### The electron affinity of films with (110) faces: locating a chosen value

One at a time, 13 films with (110) faces are calculated with PBEsol in VASP until one shows an electron affinity of 1.379 eV, within 0.100 eV.

For each candidate, earlier calculations give the band gap shown in the table.

| candidate | crystal structure | film | band gap (eV) |
|---|---|---|---|
| BAs(110) | zinc blende | 22.0 Å | 0.2 |
| RbK2Cl3(110) | I4/mmm | 9.5 Å | 4.9 |
| GaInP2(110) | I-42d | 4.0 Å | 1.7 |
| AgCl(110) | rock salt | 3.8 Å | 1.7 |
| YVO4(110) | I4_1/amd | 10.1 Å | 2.8 |
| NaLiCl2(110) | P4/mmm | 8.1 Å | 5.3 |
| TiSnS4(110) | Imma | 10.0 Å | 0.8 |
| Ca2Ti2MnO8(110) | C2/m | 5.2 Å | 1.6 |
| Li3Al3Cl2F10(110) | – | 9 Å, Cl at the surface | 5.3 |
| Cu2SiS3(110) | Cmc2_1 | 5.4 Å | 0.7 |
| HgTe(110) | zinc blende | 14.0 Å | 0.3 |
| Ba2LiReO6(110) | Fm-3m | 8.6 Å | 1.6 |
| Sn(110) | Ia-3 | 5.6 Å, H-capped | 1.0 |

Among films with (110) faces, a larger band gap has mostly gone with a smaller electron affinity in earlier results, and this guides the search.

Calculated first, GaInP2(110) gives 3.758 eV.

That is too high, so a crystal with a larger band gap comes next: NaLiCl2(110), whose band gap is 5.3 eV. It gives 1.417 eV.

Since this is within the tolerance of the target value, this crystal is the one that was looked for, found after two runs.